We seek the biaxial strain in the (001) plane for which the calculated density of LaInO3 (Pnma) equals 6.78 g/cm³ within 0.01 g/cm³. All runs use PBE in VASP. The setting can take only the values -1, 0, +1 and +2 %, and each run uses one of these.

The search starts at 0 %. The result there is 6.92 g/cm³. Result so far: too high. Physical basis for the next step: stretching a crystal usually lowers its density. Next setting: +1 %, giving 6.85 g/cm³.

A linear estimate gives about +2.0 %. The next run uses the nearest available setting, +2 %, and yields 6.78 g/cm³. The target is reached within the tolerance after three runs, and the search ends here.